Goal: which of 10 crystals of space group C2/m has a mean nearest-neighbour distance of 2.5222 Å, within 0.0300 Å? Mean nearest-neighbour distance calculated one candidate at a time, with revPBE in SIESTA.

Candidates and their mean atomic mass, known in advance:

```
candidate,mean atomic mass (u)
In2SiGeO7,40.2
VCo4Mo,63.8
Ti5C2N3,30.5
Nb2O5,38.0
FeNiMo4B4,54.2
ZnCd5O6,60.3
Nb5C2N3,53.1
Sr2HfTiN4,57.2
Ti3NbO8,30.4
Ta4Co7Cu,100.0
```

We pick using a trend seen before in crystals of space group C2/m. Those with a higher mean atomic mass mostly have a larger mean nearest-neighbour distance. The trend is not assumed beyond crystals of space group C2/m. In2SiGeO7 first. Result: 1.8046 Å. Under target, so higher mean atomic mass next. Candidate Ta4Co7Cu, mean atomic mass 100.0 u. Result: 2.5139 Å. This crystal is the one we wanted. Search done after two runs.